We look for the pressure at which PbF2 (fluorite) has a minimum direct gap of 6.45 eV, within 0.01 eV. The runs use PBE0@PBE in GPAW 26.7.0. The geometries come from an earlier relaxation with PBEsol. Admissible settings: 0, 5, 10, 15 and 20 GPa. No intermediate values can be computed.

The search begins at 0 GPa, where the value is 6.60 eV. The first run lies at a limit of the range, and its result is too high. Only one direction is left. The run at 5 GPa gives 6.52 eV. A straight line through the last two runs reaches the target at about 9.4 GPa. The nearest available setting is 10 GPa, which gives 6.45 eV. The deviation from the target 6.45 eV is within the tolerance. The search ends here.